# Locating the biaxial strain in the (100) plane that yields the required density in Hf2SiGeO8 (I-4)

The aim is to find the biaxial strain in the (100) plane at which the density of Hf2SiGeO8 (I-4) reaches 8.000 g/cm³, to within 0.020 g/cm³. This is determined from calculations with MACE-MPA-0 in MACE 0.3.16. Runs can be carried out at -2, -1, 0, +1 and +2 %, and nowhere in between.

Starting at 0 %, the result is 7.904 g/cm³. At this stage the result is too low. It is known that stretching a crystal usually lowers its density, so the search moved to -1 %, which gave 8.002 g/cm³. The run at -1 % gives 8.002 g/cm³, which meets the target of 8.000 g/cm³. This took two runs in all. An interpolation between the runs puts the point of exactly 8.000 g/cm³ at roughly -0.98 %.